## A crystal with the wanted mean nearest-neighbour distance among crystals that contain hafnium

This report tracks a search among 10 crystals that contain hafnium for a mean nearest-neighbour distance of 2.241 Å within 0.020 Å, using PBEsol in SIESTA 5.4.2, one candidate per run. The mean atomic mass of each candidate is already known:

| candidate | structure | mean atomic mass (u) |
|---|---|---|
| HfTi2WO8 | Cm | 48.84 |
| Ba2HfTiO6 | Pmm2 | 59.70 |
| HfTiO4 | I-4m2 | 48.39 |
| Zr2HfNi3Sn3 | Imm2 | 99.24 |
| Ba2CaZr2HfO9 | Amm2 | 54.64 |
| HfNbV2N4 | P3m1 | 53.66 |
| Hf3CN2 | P-3m1 | 95.92 |
| Ba2CaHf3O9 | Amm2 | 66.28 |
| BaSrHf2O6 | Amm2 | 67.79 |
| HfTi2NbSi8 | Pm | 49.32 |

The choice is guided by earlier results for crystals that contain hafnium: there, a higher mean atomic mass mostly means a larger mean nearest-neighbour distance. Ba2CaHf3O9 comes first and gives 2.179 Å. The value falls short, so we choose a higher mean atomic mass. BaSrHf2O6, with 67.79 u, gives 2.184 Å. This is too low, so next is a crystal with a higher mean atomic mass: Hf3CN2, with 95.92 u. It gives 2.255 Å. Hf3CN2 gives 2.255 Å, which meets the target of 2.241 Å. Total: three runs.